## Reaching a target volume per atom in GaIn3As3P (Pmm2) by varying the share of As replaced by Sb

Which share of As replaced by Sb gives GaIn3As3P (Pmm2) a volume per atom of 27.61 Å³, within 0.20 Å³? We find out by calculation with PBEsol in VASP 6.6.1. Runs are available only at 0, 33.3, 66.7 and 100 %.

The starting point is 66.7 %. There the value is 29.09 Å³. We are above the target. To learn the direction, a second run is needed. At 100 % it gives 30.65 Å³.

A linear estimate from the last two runs points to about 35 %. The closest setting we can use is 33.3 %. The result there is 27.55 Å³. The target was 27.61 Å³. This result lies within the tolerance, so we stop after three runs.

The runs above are summarized in the table below. They appear in the order in which they were made.

\begin{tabular}{lr}
\hline
share replaced (\%) & volume per atom (Å³) \\
\hline
66.7 & 29.09 \\
100 & 30.65 \\
33.3 & 27.55 \\
\hline
\end{tabular}